Here we're looking for the shear strain between [1-100] and [0001] that gives Li2BrCl (R-3m) a mean nearest-neighbour distance of 2.6135 Å, within 0.0020 Å. The calculations are done with PET-OMat-S in UPET 0.3.1. The runs are limited to 0, +0.75, +1.5 and +2.25 %, with nothing in between.

Starting at 0 %, we get 2.6438 Å.

Too high on the first try, and that was at the end of the range, so there is nothing further in that direction. We go to +0.75 %, which comes out at 2.6335 Å.

The linear estimate from the last two runs puts the target at about +2.21 %. At +2.25 %, the nearest option, we get 2.6133 Å.

That's within the tolerance of the target, so we can stop here.